Matching a required band gap within crystals of space group Cmm2

Goal: pick, from 10 crystals of space group Cmm2, a crystal with a band gap of 1.80 eV within 0.10 eV. The band gap comes from mBJ runs in VASP, one candidate at a time. We relax all structures with r2SCAN before these calculations.

We have the mean atomic mass for all candidates in advance, as listed here.

<table>
<tr><th>candidate</th><th>mean atomic mass (u)</th></tr>
<tr><td>V2MoO8</td><td>30</td></tr>
<tr><td>Hf2TiSiO8</td><td>47</td></tr>
<tr><td>Hf2SiSnO8</td><td>53</td></tr>
<tr><td>ZrHf2SiO8</td><td>50</td></tr>
<tr><td>MgCdB4H16</td><td>9</td></tr>
<tr><td>Zr2HfTiO8</td><td>45</td></tr>
<tr><td>AlIn3As2P2</td><td>73</td></tr>
<tr><td>Nb2MoO8</td><td>37</td></tr>
<tr><td>AlIn3Sb2P2</td><td>85</td></tr>
<tr><td>Sr2Ca2As2O</td><td>60</td></tr>
</table>

Within crystals of space group Cmm2, a higher mean atomic mass mostly means a smaller band gap, as earlier results show. This trend steers the selection. The first candidate is Hf2TiSiO8, with a band gap of 3.20 eV. To bring the value down, we pick a crystal with a higher mean atomic mass, AlIn3As2P2 at 73 u. It gives 1.50 eV. A linear estimate places the target at about 68 u in mean atomic mass, so we run Sr2Ca2As2O, whose mean atomic mass of 60 u is nearest. The result is 1.84 eV. This crystal fits the target of 1.80 eV, and the search stops here.